My question here is simple: what strain along [0001] under uniaxial stress brings the volume per atom of NbVBC (R3m) to 10.596 Å³, give or take 0.007 Å³? To find out, I ran PBE calculations in VASP. Only the following settings could be computed: 0, +1, +2 and +3 %.

I began with +1 %, which gives 10.644 Å³. So far the value was too high. It is well established that stretching a crystal usually gives it more volume, so the next setting to try was 0 %, and it gave 10.596 Å³. Since this is within the tolerance, there was no need for another run.